At which pressure does the density of CoNi2RuSi8 (Cmmm) reach 5.451 g/cm³, within 0.020 g/cm³? We answer this with PET-OMAD-S calculations in UPET 0.3.1. Keep in mind that runs exist for 0, 4, 8 and 12 GPa only.

Our first run is at 0 GPa. The result is 5.230 g/cm³. We move to 8 GPa, since the value so far is too low and pressure raises the density. This run gives 5.464 g/cm³. We are within the tolerance now, so the search stops here after two runs. For exactly 5.451 g/cm³, interpolating between the runs gives a setting of about 7.56 GPa.